For Pt (fcc), I searched for the pressure that sets its elastic constant C12 to 280.08 GPa, within 2.00 GPa, using PBEsol in VASP 6.6.1. Only the following settings could be computed: 0, 2.5, 5 and 10 GPa.

The first calculation, at 0 GPa, comes out at 254.84 GPa. Because I had started at an extreme setting and fallen short, there was only one direction left to go. I moved to 2.5 GPa and obtained 266.99 GPa. A straight line through the last two runs reaches the target at about 5.2 GPa. The nearest setting available is 5 GPa, and it gives 279.05 GPa. That is close enough to the target of 280.08 GPa, so the search ends after three runs.

I have gathered all of these runs in the table that follows, listed in the order I ran them.

```json
[
  {"pressure (GPa)": 0, "C12 (GPa)": 254.84},
  {"pressure (GPa)": 2.5, "C12 (GPa)": 266.99},
  {"pressure (GPa)": 5, "C12 (GPa)": 279.05}
]
```